Here the question is which of 12 crystals of space group Cm gives a maximum zone-centre phonon frequency without LO shift of 604.01 cm⁻¹. A deviation of 20.00 cm⁻¹ is allowed. The maximum zone-centre phonon frequency without LO shift is calculated candidate by candidate, using PET-OMat-S in UPET 0.3.1.

Each candidate's volume per atom comes from an earlier calculation. The table gathers these values.

| candidate | volume per atom (Å³) |
|---|---|
| Si5GePb2 | 25.306 |
| Ta3Si5Ge | 15.043 |
| YSc4InN6 | 12.325 |
| Si4Ge7Sn | 23.509 |
| Ti2Nb3MoN6 | 10.435 |
| Ta3NbN4O4 | 13.811 |
| NbVMoO8 | 14.055 |
| Pd8Si5Ge3 | 15.670 |
| Mo3Si3C5 | 10.489 |
| AlB6Sb7 | 19.828 |
| Ba4Y2ScGaSe10 | 30.556 |
| In4Te2SeS | 31.193 |

For crystals of space group Cm, earlier results link two properties. When the volume per atom is larger, the maximum zone-centre phonon frequency without LO shift is mostly lower. The search follows this trend.

The first calculation is for Si5GePb2. It gives a maximum zone-centre phonon frequency without LO shift of 417.38 cm⁻¹.

The value falls short. So the search moves to a smaller volume per atom. Next is Pd8Si5Ge3, with 15.670 Å³. It yields 346.72 cm⁻¹.

Pd8Si5Ge3 shows the limits of the guide. Its result is further from the target. The volume per atom does not explain everything. The search goes on. As the result falls short of the target, the next candidate should have a smaller volume per atom. Ti2Nb3MoN6, with 10.435 Å³, yields 610.17 cm⁻¹.

That is close enough to 604.01 cm⁻¹. So this crystal is the answer. It took three runs.